**Setting the electron affinity of NaNO2 (Imm2) by thickness of a film with (100) faces**

The electron affinity of NaNO2 (Imm2) depends on the thickness of a film with (100) faces. Target: 2.83 eV, tolerance 0.01 eV. Each run is an r2SCAN calculation in VASP 6.6.1. The run grid is fixed at 3.5, 5.3, 7.1 and 8.9 Å. Points between these settings cannot be run.

The first run is at 5.3 Å. It gives 2.95 eV. Too high. The direction is not yet known. A probe at 3.5 Å gives 2.83 eV. This falls within the tolerance, and the search is done.